This search runs through 10 crystals that contain calcium to find a band gap of 0.61 eV, allowing 0.10 eV. Calculations with LDA in CP2K are done for one crystal at a time.

Known values of mean atomic mass for the candidates are listed below.

| candidate | mean atomic mass (u) |
|---|---|
| CaZnGeBi2 (P-6m2) | 119.2 |
| CaMgSi (half-Heusler) | 30.8 |
| CaGeO3 (R-3) | 32.1 |
| CaCN2 (R-3m) | 20.0 |
| CaZn2P2 (P-3m1) | 46.6 |
| CaGe2 (P6/mmm) | 61.8 |
| Na2CaSnO4 (C2/m) | 33.6 |
| Ca3GeS (Pm-3m) | 45.0 |
| CaSn2BiAs (P3m1) | 112.3 |
| CaZn2As2 (P-3m1) | 64.1 |

Earlier results for crystals that contain calcium show that those with a higher mean atomic mass mostly have a smaller band gap. This guides the choice.

The search starts with Na2CaSnO4, which gives 2.11 eV.

The result exceeds the target. The next candidate should have a higher mean atomic mass, and CaZn2As2, at 64.1 u, is chosen. It yields 0.46 eV.

A straight line through the two most recent points reaches the target at a mean atomic mass of roughly 61.3 u. The nearest candidate left is CaGe2, at 61.8 u, and its result is 0.00 eV.

The value for CaGe2 went against the rule of thumb, away from the target. This shows that the mean atomic mass does not account for everything. The search carries on. Since the value is too low, the search moves to a lower mean atomic mass. CaZn2P2, with 46.6 u, gives 0.65 eV.

The target was 0.61 eV. This crystal meets it within the tolerance, so the search stops here.